Using SevenNet-l3i5 in SevenNet 0.13.0, we will search for the biaxial strain in the (0001) plane at which the mean nearest-neighbour distance of SiGe2Sn (R3m) comes to 2.5065 Å, allowing a deviation of 0.0010 Å. Before you choose, check which settings are available. The calculations exist only for 0, +1, +2 and +3 %.

At 0 %, the first run comes out at 2.4867 Å.

So far the value is too low. Since stretching a crystal usually moves its atoms apart, the next setting should lie on the side this points to, so we try +1 %. It gives 2.4932 Å.

Using a straight line through the two latest results, the estimate is about +3.0 %. The closest setting we can use is +3 %, and it yields 2.5060 Å.

That is within the tolerance of the target, so the search is finished.